We are looking for a band gap of 0.44 eV, within 0.05 eV, among 13 crystals that contain selenium. The band gap is calculated for one crystal at a time, with PBEsol+D3 in SIESTA. The structures used here were relaxed beforehand with r2SCAN. We already know the mean atomic mass of every candidate, as listed below.

```
candidate   structure  mean atomic mass (u)
Cd5Te4Se        I-4m2                115.14
Zn2SeS           P3m1                 60.45
Cd8Te3Se4S       P3m1                101.88
AlGaAg2Se4        I-4                 78.54
Zn2SeS            R3m                 60.45
Cd6TeSe3S2         Pm                 91.92
Cd4TeSe2S          Pm                 95.91
Cd2TeSe          P3m1                107.85
Cd2SeS           P3m1                 83.96
Zn3Hg2SeS4        R3m                 80.45
Zn3CdHgSe5       Imm2                 90.40
La4SeS3O4          Cm                 66.23
K2SeBr6         Fm-3m                 70.73
```

Earlier results for crystals that contain selenium show that those with a higher mean atomic mass mostly have a smaller band gap. We use this to guide the choice. We start with La4SeS3O4, which gives 1.09 eV. Too high a result points to a higher mean atomic mass, and Zn3CdHgSe5, at 90.40 u, is calculated next, yielding 0.56 eV. A linear estimate from the last two results suggests a mean atomic mass of roughly 95.87 u. We take Cd4TeSe2S, whose mean atomic mass of 95.91 u is nearest, and get 0.43 eV. That matches the target of 0.44 eV, so the search ends with this crystal.